The question is at which share of B replaced by Ga the mean nearest-neighbour distance of BN (zinc blende) reaches 1.5712 Å, within 0.0200 Å. It is answered by calculations with PBEsol in VASP. At settings other than 0, 25, 50, 75 and 100 %, no runs could be done.

At 100 %, the first calculation yields 1.9471 Å. At the outermost setting the first result exceeds the target. The remaining candidates all lie on one side of it, so 50 % follows, with the result 1.7030 Å. A straight line fitted through the two latest points meets the target near 23 %. The closest setting available, 25 %, yields 1.6470 Å. The direction was correct, the step too small. Continuing to 0 % gives 1.5621 Å. With 1.5621 Å at 0 %, the target of 1.5712 Å is met.